Determination of the pressure that gives SrF2 (fluorite) the required minimum direct gap

The aim is to find the pressure at which the minimum direct gap of SrF2 (fluorite) reaches 7.220 eV, within 0.050 eV. This is determined by calculations with PBE in Elk 10.4.9. Prior to these calculations, all structures were relaxed with PBEsol. The set of admissible settings is restricted to 0, 5, 10, 15 and 20 GPa.

An initial calculation at 20 GPa yields 8.225 eV. With the first run placed at the limit of the range and its value above the target, the choice of direction is fixed. The workflow proceeds to 15 GPa, for which the result is 8.022 eV. From the last two points, a linear estimate puts the target at roughly −4.8 GPa. Using 0 GPa, the nearest available setting, the calculation gives 7.187 eV. The target is met at 0 GPa, where the value is 7.187 eV. This concludes the search after three runs.